We sought the strain along [0001] under uniaxial stress at which the volume per atom of W2MoO9 (P-3m1) reaches 13.612 Å³, within 0.008 Å³. The volume per atom was calculated with PBEsol in GPAW 26.7.0. Only -1.5, 0, +1.5 and +3 % are available as settings for the runs.

The run at 0 % gives 13.671 Å³.

It is known that stretching a crystal usually gives it more volume. The result so far was too high, so the next setting was -1.5 %. This gave 13.617 Å³. The result is close enough to 13.612 Å³, so no further runs were needed.